Which biaxial strain in the (001) plane brings the mean nearest-neighbour distance of Al8Si3C3 (Cm) to 2.121 Å, within 0.001 Å? Calculations with PBEsol, done in VASP, settle this. Calculations can be done at 0, +1, +2 and +3 % and at no other setting.

Run 1 is at 0 %. It gives 2.112 Å. Result so far: too low. From physics, stretching a crystal usually moves its atoms apart. The search therefore continues with +2 %, which gives 2.138 Å. The last two runs define a straight line. It meets the target near +0.7 %. The closest setting is +1 %, which gives 2.121 Å. The result is close enough to the target. No further run is needed.